# A band gap target and a screen of crystals of space group P1

Here the task is to pick, out of 12 crystals of space group P1, one whose band gap is 1.97 eV, within 0.20 eV. Each candidate is run separately with mBJ in VASP. The crystal structures had been relaxed with PBEsol before these calculations. Below is the mean atomic mass of each candidate, which is known in advance.

```json
[
  {"candidate": "ZrSi2GeO8", "mean atomic mass (u)": 29},
  {"candidate": "Te4Se5", "mean atomic mass (u)": 101},
  {"candidate": "ZnHg4Te5", "mean atomic mass (u)": 151},
  {"candidate": "ZnBe2Cd3O6", "mean atomic mass (u)": 43},
  {"candidate": "ZnBe2Cd3Te6", "mean atomic mass (u)": 99},
  {"candidate": "Zn2Cd3Hg5Te10", "mean atomic mass (u)": 137},
  {"candidate": "ZrSi3Sn2O12", "mean atomic mass (u)": 34},
  {"candidate": "ZnCdHgTe3", "mean atomic mass (u)": 127},
  {"candidate": "ZnBe2Cd3S6", "mean atomic mass (u)": 51},
  {"candidate": "Zn4Te2SeS", "mean atomic mass (u)": 78},
  {"candidate": "ZnBe2Cd3Se6", "mean atomic mass (u)": 75},
  {"candidate": "Al3Ga4As7", "mean atomic mass (u)": 63}
]
```

Going by earlier results for crystals of space group P1, those with a higher mean atomic mass mostly have a smaller band gap. This guides which one to try.

For ZnHg4Te5, the first candidate, the calculation gives 0.39 eV.

The value falls short, so the choice falls on ZnCdHgTe3, which has a lower mean atomic mass of 127 u. It gives 1.33 eV.

Based on a straight line through the previous two results, a mean atomic mass of about 111 u should do it. That makes Te4Se5 (101 u) the best choice left, and it gives 0.26 eV.

Against expectation, Te4Se5 lands further from the target, which shows that mean atomic mass isn't the only factor. To bring the value up, Al3Ga4As7 is next, as its mean atomic mass is lower (63 u). The result is 2.03 eV.

Close enough: this is the crystal that was wanted.